Screening crystals that contain aluminium by shear modulus

Among 13 crystals that contain aluminium, I looked for one with a shear modulus of 43.51 GPa to within 3.00 GPa, running PBEsol+D3(BJ) in SIESTA on one candidate after the other. For each candidate, the formation energy from earlier calculations is as follows.

```json
[
  {"candidate": "AlGaPN", "structure": "R3m", "formation energy (eV/atom)": -0.5872},
  {"candidate": "AlSb", "structure": "zinc blende", "formation energy (eV/atom)": -0.0441},
  {"candidate": "AlInO3", "structure": "R3c", "formation energy (eV/atom)": -2.5160},
  {"candidate": "Al3As2P", "structure": "Imm2", "formation energy (eV/atom)": -0.4227},
  {"candidate": "Al3P2N", "structure": "P3m1", "formation energy (eV/atom)": -0.5979},
  {"candidate": "Al2SeS", "structure": "R3m", "formation energy (eV/atom)": -0.7741},
  {"candidate": "LuAl3O6", "structure": "R3", "formation energy (eV/atom)": -3.3590},
  {"candidate": "AlIn5P6", "structure": "P3m1", "formation energy (eV/atom)": -0.1825},
  {"candidate": "Al2PN", "structure": "P3m1", "formation energy (eV/atom)": -0.7738},
  {"candidate": "Al2SbAs", "structure": "R3m", "formation energy (eV/atom)": -0.1759},
  {"candidate": "ZnAlAsSe", "structure": "R3m", "formation energy (eV/atom)": -0.4479},
  {"candidate": "Al5As2P3", "structure": "I-4m2", "formation energy (eV/atom)": -0.4506},
  {"candidate": "AlHgAsSe", "structure": "R3m", "formation energy (eV/atom)": -0.3187}
]
```

Among crystals that contain aluminium, a higher formation energy has mostly gone with a lower shear modulus in earlier results, so the next candidate is chosen accordingly.

1. The search begins with AlHgAsSe, which gives 23.96 GPa.
2. To bring the value up, the next candidate has a lower formation energy: Al2PN (-0.7738 eV/atom). The result is 53.77 GPa.
3. A straight line through the last two results puts the target at a formation energy of about -0.6172 eV/atom. Of the remaining candidates, Al3P2N comes closest with -0.5979 eV/atom, and it gives 48.86 GPa.
4. The last result lies above the target. Going to a higher formation energy, the choice is Al3As2P with -0.4227 eV/atom, giving 41.14 GPa.

The search ends with Al3As2P, whose value of 41.14 GPa is within tolerance. It took four runs.